# Identification of a crystal with a specified minimum direct gap among crystals that contain lanthanum

The objective was a minimum direct gap of 3.24 eV, within 0.10 eV, from one of 15 crystals that contain lanthanum. Candidates were calculated one after another in VASP with r2SCAN.

Values of formation energy for all candidates, taken from previous calculations, were as follows.

```json
[
  {"candidate": "NaLaZr2O6", "structure": "P4/mmm", "formation energy (eV/atom)": -3.4813},
  {"candidate": "LaLuAl2O6", "structure": "Fm-3m", "formation energy (eV/atom)": -3.5578},
  {"candidate": "KLaZrHfO6", "structure": "I-4", "formation energy (eV/atom)": -3.5759},
  {"candidate": "La2MgO4", "structure": "I4/mmm", "formation energy (eV/atom)": -3.5114},
  {"candidate": "LaLuAl2O6", "structure": "P4/mmm", "formation energy (eV/atom)": -3.5713},
  {"candidate": "NaLaTi2O6", "structure": "I-42m", "formation energy (eV/atom)": -3.3654},
  {"candidate": "La4SiO8", "structure": "C2/m", "formation energy (eV/atom)": -3.3529},
  {"candidate": "NaLaTi2O6", "structure": "Imm2", "formation energy (eV/atom)": -3.3677},
  {"candidate": "LaTaO4", "structure": "P2/c", "formation energy (eV/atom)": -3.5633},
  {"candidate": "La2ScInO6", "structure": "P4/mmm", "formation energy (eV/atom)": -3.1195},
  {"candidate": "LaLuYScO6", "structure": "R3", "formation energy (eV/atom)": -3.7678},
  {"candidate": "La2YScO6", "structure": "P-3m1", "formation energy (eV/atom)": -3.4441},
  {"candidate": "LaCuSO", "structure": "P4/nmm", "formation energy (eV/atom)": -2.3109},
  {"candidate": "La2LuAlO6", "structure": "P4/mmm", "formation energy (eV/atom)": -3.4966},
  {"candidate": "LaAlO3", "structure": "cubic perovskite", "formation energy (eV/atom)": -3.6848}
]
```

Among crystals that contain lanthanum, earlier data showed formation energy and minimum direct gap mostly moving in opposite directions: a higher formation energy usually meant a smaller minimum direct gap. Candidates were picked accordingly.

Run one was done for LaLuAl2O6 (P4/mmm) and gave 4.22 eV. With the result too high, the search moved to a higher formation energy: La4SiO8 (-3.3529 eV/atom), which gave 3.22 eV. This crystal matched the requirement, and the search ended after two runs.